For BN (P6_3/mmc), I searched for the biaxial strain in the (0001) plane that brings the mean nearest-neighbour distance to 1.4058 Å ± 0.0020 Å. All runs used LDA in Quantum ESPRESSO. Calculations can be carried out at -2.25, -1.5, -0.75 and 0 % and at no other setting.

At 0 %, the first result was 1.4382 Å. At this point the result is too high. I know that stretching a crystal usually moves its atoms apart, so the next setting to try is −0.75 %. It gave 1.4274 Å. The linear estimate from the two latest runs is −2.25 %. Taking the nearest setting, −2.25 %, I obtained 1.4058 Å. The result lies within the tolerance of the target, so no further runs are needed.